A target maximum zone-centre phonon frequency without LO shift among crystals of space group Pmm2

Among 11 crystals of space group Pmm2 I want to find one with a maximum zone-centre phonon frequency without LO shift of 235 cm⁻¹, within 5 cm⁻¹. The maximum zone-centre phonon frequency without LO shift is computed with PBEsol in VASP 6.6.1 for one candidate after another. Earlier calculations give me the bulk modulus for each candidate, as follows.

| candidate | bulk modulus (GPa) |
|---|---|
| YZrHf2 | 86 |
| InCuSeS | 70 |
| GaCu6Sb | 134 |
| HfTi2TaN4 | 303 |
| NiCu2Pt | 208 |
| InAg3 | 102 |
| Co2NiRh | 239 |
| NiPdSiGe | 163 |
| Zn3CdTe3Se | 51 |
| NiRuWMo | 295 |
| GaIn3SbAs3 | 54 |

For crystals of space group Pmm2, I know from earlier results that the maximum zone-centre phonon frequency without LO shift mostly rises with the bulk modulus. Where I need a higher maximum zone-centre phonon frequency without LO shift, I pick a candidate whose bulk modulus is higher. The first candidate is NiPdSiGe. It gives 294 cm⁻¹. Too high, then. I move to GaCu6Sb, whose bulk modulus is lower at 134 GPa, and get 232 cm⁻¹. This is near enough to 235 cm⁻¹, and I take this crystal as the one sought.